The target is an electron affinity of 3.511 eV, within 0.080 eV. The candidates are 16 films that contain tellurium. One candidate at a time is calculated with PBE in CP2K 2026.2. Before these calculations, all structures were relaxed with PBEsol. The following table shows the band gap for each candidate. The values come from earlier calculations.

```
candidate          crystal structure    film  band gap (eV)
VSbTe4(100)                   Pmn2_1   3.6 Å           0.61
Sb4Te3Se3(010)                  C2/m   6.2 Å           0.00
Cd5Te2SeS2(11-20)                R3m   4.3 Å           2.12
Sc2Sb2Te5Se(010)                  Cm   6.0 Å           0.38
Ge4Sn2Te3Se3(010)                 Cm  12.5 Å           0.45
CdPb3Te4(100)                   C2/m   7.3 Å           0.25
GeSnTe2(11-20)                   R3m   8.6 Å           0.41
InTe(101)                     I4/mcm   8.1 Å           0.22
Sn4Pb2Te3Se3(110)               P2/m   3.8 Å           0.21
BaLiTeF(100)                  P4/nmm   4.5 Å           2.16
Bi2Sb2Te5Se(010)                  Cm   4.3 Å           1.18
Zn2Te3O8(001)                   C2/c  17.3 Å           3.28
ReMoTe2S2(110)                  Imm2  10.0 Å           0.18
SnPbTeSe(11-20)                  R3m   8.8 Å           0.76
Sn2Pb3Te4Se(100)                I4mm   8.9 Å           0.45
Y2TeO6(10-11)                    R-3  14.7 Å           2.80
```

The choice of candidate follows a rule for films that contain tellurium. In earlier results, a larger band gap mostly came with a smaller electron affinity. The first candidate is Sc2Sb2Te5Se(010). Its electron affinity comes out as 4.473 eV. The target is lower. Hence Cd5Te2SeS2(11-20) is tried, whose band gap is larger at 2.12 eV. Its value is 3.326 eV. The value is too low. The search moves to a smaller band gap. For Bi2Sb2Te5Se(010), with 1.18 eV, the result is 3.531 eV. With this result the search is complete after three runs. This crystal is the answer.